Looking through crystals that contain barium for a given mean nearest-neighbour distance

The goal is a mean nearest-neighbour distance of 2.903 Å, with a tolerance of 0.030 Å, among 9 crystals that contain barium. We work through them one by one with PBEsol calculations in SIESTA.

The table gives the mean atomic mass for each candidate, which we have already.

| candidate | mean atomic mass (u) |
|---|---|
| Ba4Zn2Bi2AsP (Cm) | 120.4 |
| BaFe2AsP (I4mm) | 71.0 |
| Ba3Bi2O6 (I4/mmm) | 84.2 |
| Ba2SrHfTi2O9 (Cmmm) | 52.0 |
| Ba3AsN (Pm-3m) | 100.2 |
| BaSrHfSnO6 (I-4) | 61.8 |
| BaCaZr2O6 (P4/mmm) | 45.6 |
| BaSrTiNbO6 (Pmmm) | 46.2 |
| BaSrZr2O6 (Amm2) | 50.3 |

So for crystals that contain barium, the earlier results suggest a rule: when the mean atomic mass is higher, the mean nearest-neighbour distance is mostly larger too. We use that to pick candidates.

We start with Ba2SrHfTi2O9, and its mean nearest-neighbour distance comes out at 2.140 Å.

The value is below the target, so we move to Ba4Zn2Bi2AsP, with its higher mean atomic mass of 120.4 u. It gives 2.899 Å.

This is close enough to the target of 2.903 Å, so the search can stop with this crystal.